For Cu5W (P6_322), the pressure giving a change in volume per atom of -3.76 % within 0.30 % is located with r2SCAN calculations in VASP 6.6.1. Calculations can be carried out only at 3, 6, 9 and 12 GPa.

Starting at 9 GPa, the result is -4.22 %. The value is too low. To find which way to go, a run at 3 GPa is made, giving -1.53 %. Since the target falls between the values at 3 GPa and 9 GPa, a run at 6 GPa follows, yielding -2.93 %. The search ends without a match. The results for 6 GPa and 9 GPa, which are adjacent settings, bracket -3.76 %, yet both fall outside the tolerance. 9 GPa comes closest, at -4.22 %. Linear interpolation places the target at roughly 7.9 GPa.